Finding the share of Y replaced by Sc that gives Y3AlGaN5 (Cm) a chosen lattice parameter c

This search looks for the share of Y replaced by Sc at which the lattice parameter c of Y3AlGaN5 (Cm) equals 7.995 Å, to within 0.020 Å. All runs are done with PBEsol in VASP 6.6.1. Only 0, 33.3, 66.7 and 100 % are possible as settings for the runs.

The first run, at 0 %, gives 8.043 Å.

An end setting was tried first, and the value it gave lies above the target. The remaining candidates are therefore all on one side. 33.3 % is next and yields 7.938 Å. The target of 7.995 Å falls between two neighbouring settings, 0 % and 33.3 %. Neither result is close enough. The closer of the two is 0 %, which gives 8.043 Å. Drawing a straight line between the results, the target corresponds to about 15 %.